Determination of the strain along [11-20] under uniaxial stress at which YScIn2N4 (R-3m) attains a target density

It was to be determined at which strain along [11-20] under uniaxial stress the density of YScIn2N4 (R-3m) comes to 6.784 g/cm³ within 0.006 g/cm³. Calculations were performed with MACE at the MACE-MPA-0 level. Runs are available at -4.5, -3, -1.5 and 0 % only.

Initially, -3 % was used, and 6.747 g/cm³ was obtained.
So far the result is too low. It is known that stretching a crystal usually lowers its density. Accordingly, -4.5 % is chosen as the next setting, and 6.782 g/cm³ is obtained.
This lies within the tolerance, and the search is ended.